Finding a match in transverse speed of sound among crystals that contain cobalt

Among 15 crystals that contain cobalt, I looked for one with a transverse speed of sound of 3.5 km/s, give or take 0.1 km/s. Each candidate was calculated separately with PBEsol in VASP. Here is the volume per atom for each candidate, taken from earlier calculations:

| candidate | volume per atom (Å³) |
|---|---|
| Ti3Co4Pt (R-3m) | 12.39 |
| CoCu (P-3m1) | 10.87 |
| HfCoSi (half-Heusler) | 15.58 |
| TaCo6W (P4/mmm) | 11.35 |
| AlCo2Pt (Pmmm) | 12.25 |
| MnCo3 (Cu3Au type) | 10.14 |
| CoSb (NiAs type) | 16.20 |
| TiAlCo2 (P4/mmm) | 11.97 |
| Mn2FeCo (Heusler) | 10.84 |
| Al3CoNiRh (P4mm) | 12.08 |
| Al3CoNiRu (P3m1) | 12.08 |
| CoAg2 (fluorite) | 17.10 |
| VCoSn (half-Heusler) | 15.68 |
| AlCoCu (I4mm) | 11.53 |
| AlCo2Ru (Heusler) | 12.02 |

Earlier results for crystals that contain cobalt show that a larger volume per atom mostly goes with a lower transverse speed of sound, so that's a useful guide for picking the next candidate. AlCo2Ru comes first, at 3.2 km/s. Too low. Moving to a smaller volume per atom, the next candidate is TaCo6W (11.35 Å³), which gives 3.5 km/s. This crystal fits 3.5 km/s, which means the search is over after two runs.